For La2Ti3ZnO10 (I-4m2), the pressure required for a minimum direct gap of 2.30 eV within 0.01 eV is located by successive PBE runs in Quantum ESPRESSO. Calculations are available only at the following settings: 0, 4, 8 and 12 GPa.

The first setting, 0 GPa, yields 2.34 eV. With the first result, obtained at the end of the range, exceeding the target, the remaining candidates all lie on one side. 8 GPa follows and yields 2.27 eV. A straight line through the last two runs reaches the target at about 4.6 GPa. The nearest available setting, 4 GPa, gives 2.31 eV. This agrees with the target within the tolerance. The search ends after three runs.